Locating a target minimum direct gap among crystals of four elements

The search covers 11 crystals of four elements, with a minimum direct gap of 0.43 eV, within 0.10 eV, as the aim. One candidate at a time is calculated with PBEsol in GPAW. Earlier calculations give the mean nearest-neighbour distance of each candidate, as listed in the table below.

```
candidate	structure	mean nearest-neighbour distance (Å)
Sr2Ca2SiGe	Pmn2_1	3.0938
Al3SbAsP	Cm	2.4375
Al3InSbAs3	Ima2	2.5130
Ca2TiSnO6	I4/m	2.0518
Ba2CaWS6	I4/m	2.5555
HfSnPb2O6	R3m	2.1146
NaTi2BiO6	P4mm	1.9584
SrHf2PbO6	P4/mmm	2.2260
ZrHfGe2O8	Pm	1.8402
Zn2CdHgS4	P3m1	2.3755
Hf2Pt2SeS7	Cm	2.4267
```

Among crystals of four elements, a larger mean nearest-neighbour distance has mostly come with a smaller minimum direct gap in earlier results, which guides the selection.

The calculation for Al3SbAsP, taken first, yields 0.80 eV. Since the result lies above the target, the next candidate should have a larger mean nearest-neighbour distance. The choice is Al3InSbAs3 (2.5130 Å), giving 0.61 eV. A straight line through the two latest results suggests a mean nearest-neighbour distance near 2.5845 Å. The remaining crystal closest to it is Ba2CaWS6 (2.5555 Å), with a result of 0.47 eV. The result meets the target of 0.43 eV within the tolerance, so this is the crystal sought.